Using PBE in VASP, we look for the pressure at which InAs (wurtzite) reaches a density of 5.415 g/cm³, allowing 0.010 g/cm³ either way. Runs can only be done at the following settings: 0, 1, 2 and 3 GPa.

Starting at 0 GPa, we get 5.315 g/cm³.

We know that pressure raises the density. With the current value too low, that points toward 1 GPa, which comes out at 5.421 g/cm³. This is close enough to the target of 5.415 g/cm³, which ends the search after two runs.